The minimum direct gap of AlAgO2 (Pna2_1) is to be brought to 1.080 eV, within 0.010 eV, by choosing the biaxial strain in the (010) plane. Each run is a WC calculation in SIESTA 5.4.2. Calculations can only be run at the following settings: -2.4, -1.2, 0, +1.2 and +2.4 %.

A first calculation at 0 % yields 0.988 eV. The result is too low. To find the direction a second run is needed: at +2.4 % it gives 0.886 eV. A linear estimate from the last two runs puts the target near −2.2 %. We take the closest setting, −2.4 %, and obtain 1.076 eV. That is close enough to the target, so we stop here.